I looked for the pressure that gives ZrTiSe4 (P-4m2) a lattice parameter c of 6.45 Å, allowing 0.01 Å either way. The calculations use PBEsol in the unnamed plane-wave code. The available runs cover 0, 0.5, 1 and 2 GPa and nothing in between.

My first calculation is at 0 GPa. It gives 6.51 Å. At this point the value was too high, and it is known that pressure usually shortens the lattice parameters. Following that, I tried 1 GPa, which gave 6.48 Å.

The linear estimate from the last two points is 2.00 GPa. I take 2 GPa as the nearest available setting. It gives 6.45 Å. This lies close enough to the target of 6.45 Å, and I stopped after three runs.